I want to find the strain along [001] under uniaxial stress at which the band gap of SiGe (zinc blende) reaches 0.94 eV, within 0.01 eV, using DD-RSH-CAM calculations in VASP. Geometries: relaxed earlier with HSE06, then kept fixed for these calculations. Runs are possible at 0, +1.2, +2.4 and +3.6 % and at no other setting.

First setting tried: +3.6 %. Result: 0.78 eV. My starting point was already at the end of the range, and the result there was too low. That leaves only one direction to go, so the next run was +2.4 %, which gave 0.86 eV. The last two runs, joined by a straight line, point to about +1.2 %. The closest I can take is +1.2 %, which gives 0.94 eV. This is within tolerance, so the search ends after three runs.